Searching crystals that contain ruthenium for a wanted density of states near the Fermi level

Among 14 crystals that contain ruthenium, we want one whose density of states near the Fermi level is 0.605 states/eV per atom, within 0.040 states/eV per atom. The density of states near the Fermi level comes from rSCAN calculations in VASP, one crystal at a time. Before these calculations, the structures were relaxed with a different method, PBE. Each candidate has a known mean atomic mass. You find it in the following table.

| candidate | structure | mean atomic mass (u) |
|---|---|---|
| Ta3NbRu4 | I4/mmm | 130 |
| TiTaRu4 | F-43m | 106 |
| ScPdRu | Imma | 84 |
| TiRu | CsCl type | 74 |
| TaRu2 | cubic Laves | 128 |
| PtIr2RuSi4 | Pm | 99 |
| NbRu2 | cubic Laves | 98 |
| SrCaRu2O6 | P4/mmm | 43 |
| TiNi3Ru3W | Pmm2 | 89 |
| Ru2Mo | cubic Laves | 99 |
| LaRu2SbO6 | R3 | 56 |
| SrRuO3 | Imma | 47 |
| TaRu | CsCl type | 141 |
| CoRu2Mo | P-6m2 | 89 |

Among crystals that contain ruthenium, the density of states near the Fermi level is mostly higher where the mean atomic mass is higher. This is known from earlier results. We choose candidates with it in mind. We start with NbRu2. Its density of states near the Fermi level comes out as 1.194 states/eV per atom. The value is above the target. So the next crystal should have a lower mean atomic mass. LaRu2SbO6 has 56 u, and it gives 0.627 states/eV per atom. So this crystal is the one we wanted. We stop.